# Finding the shear strain between [1-100] and [11-20] that gives Al2InAsP2 (P3m1) a chosen band gap

The task: find the shear strain between [1-100] and [11-20] at which Al2InAsP2 (P3m1) has a band gap of 0.610 eV, to within 0.010 eV. We compute with PBE in VASP. The set of possible settings consists of 0, +1.12, +2.25 and +3.38 % and nothing in between.

We begin with 0 %. The result is 0.822 eV. The run at the extreme setting returns a value above the target. This leaves settings on one side only, and the next candidate there is +1.12 %. It yields 0.757 eV.

The linear estimate from the last two runs points to about +3.7 %. We run at +3.38 %, the closest available setting, and obtain 0.613 eV. That is close enough to the target 0.610 eV, and the search ends. It takes three runs in total.